### A search among crystals of three elements for a specified density

The aim is to find, among 11 crystals of three elements, a crystal whose density is 5.50 g/cm³ to within 0.10 g/cm³. Candidates are calculated one after another using MS-B86bl in VASP 6.6.1. Each candidate is listed below together with its known mean atomic mass.

| candidate | mean atomic mass (u) |
|---|---|
| BaTiO3 (R3m) | 46.6 |
| RbCdF3 (cubic perovskite) | 51.0 |
| CsCdF3 (cubic perovskite) | 60.5 |
| VCu3S4 (P-43m) | 46.2 |
| Ga3InAs4 (Pm-3m) | 78.0 |
| La3YN4 (Pm-3m) | 70.2 |
| Ta3MoC4 (Pm-3m) | 85.9 |
| InBSb2 (P3m1) | 92.3 |
| SrHfO3 (I4/mcm) | 62.8 |
| AlInSe2 (Pmmm) | 74.9 |
| HfTiAl4 (F-43m) | 55.7 |

Among crystals of three elements, a higher mean atomic mass has in earlier results mostly gone together with a higher density. The search makes use of this tendency. The first candidate is RbCdF3, with a density of 4.57 g/cm³. The last value being too low, HfTiAl4 follows, with a higher mean atomic mass of 55.7 u. It returns 5.53 g/cm³. This candidate satisfies the target within the tolerance, which completes the search after two runs.